This part searches for a value of the biaxial strain in the (111) plane that brings the density of PbS (rock salt) to 7.633 g/cm³. Results within 0.020 g/cm³ count as a match. The method is PBEsol, and the program is VASP 6.6.1. We were limited to runs at -1.5, 0, +1.5 and +3 %.

The search begins at 0 %. Here the result is 7.731 g/cm³. So far the result is too high. Since stretching a crystal usually lowers its density, the next setting should be +3 %. The run with +3 % gives 7.535 g/cm³. I drew a straight line through the last two results. It meets the target at about +1.5 %. The nearest setting is +1.5 %, which gives 7.628 g/cm³. This result is within the tolerance of the target. The search ends here.